Dependence of the minimum direct gap of Pb2SeS (R-3m) on biaxial strain in the (10-10) plane

This search determines the biaxial strain in the (10-10) plane that brings the minimum direct gap of Pb2SeS (R-3m) to 0.384 eV (tolerance 0.006 eV). Each run is a PBE calculation in CP2K. Runs are available only at -1.2, 0, +1.2 and +2.4 %.

Run 1 at 0 %: 0.358 eV. This is too low, and one run does not show which way to go, so a second run is made at +1.2 %. It gives 0.384 eV. The result matches the target of 0.384 eV within the tolerance, so the search stops after two runs.